**Finding the strain along [010] under uniaxial stress that gives Hf2TiSnO8 (Immm) its desired volume per atom**

Calculations with SevenNet-l3i5, performed in SevenNet 0.13.0, are used to locate the strain along [010] under uniaxial stress at which Hf2TiSnO8 (Immm) has a volume per atom of 12.26 Å³, within 0.01 Å³. Calculations are available only at the following settings: -0.75, 0, +0.75 and +1.5 %.

The first run, at 0 %, gives 12.21 Å³. It is well established that stretching a crystal usually gives it more volume. As the current result was too low, the setting +0.75 % was the sensible next choice, and it returned 12.27 Å³. The result falls within the tolerance, which concludes the search.